Search over strain along [1-100] under uniaxial stress for a target minimum direct gap in MgCdSn2O6 (R3)

Sought here is the strain along [1-100] under uniaxial stress at which MgCdSn2O6 (R3) attains a minimum direct gap of 1.73 eV, within 0.01 eV, as calculated with PBEsol in GPAW 26.7.0. For this search, the permitted settings are -1, 0, +1 and +2 % and no others.

At -1 %, the first run gives 1.83 eV. Because the opening run already used the outermost setting and came out too high, the search could move in one direction only. The next run used +1 %, with the result 1.78 eV. Since the last step did not go far enough, +2 % is tried next, giving 1.73 eV. That is close enough to 1.73 eV, so the search stops after three runs.